**Biaxial strain in the (001) plane as a means of setting the volume per atom of La3InN (Pm-3m)**

Calculations with r2SCAN in VASP are used to locate the biaxial strain in the (001) plane at which the volume per atom of La3InN (Pm-3m) reaches 25.9 Å³ to within 0.1 Å³. Runs are limited to -3, -2, -1 and 0 %, and no intermediate settings are available.

The first run, at 0 %, gives 27.1 Å³. So far the value is too high. It is known that stretching a crystal usually gives it more volume. The search therefore moves to -2 %, which gives 26.4 Å³. A linear estimate from the last two results places the target near -3.4 %. We therefore run at -3 %, the closest available setting, and obtain 26.0 Å³. The target value is thus reached within the tolerance, and the search ends at this point.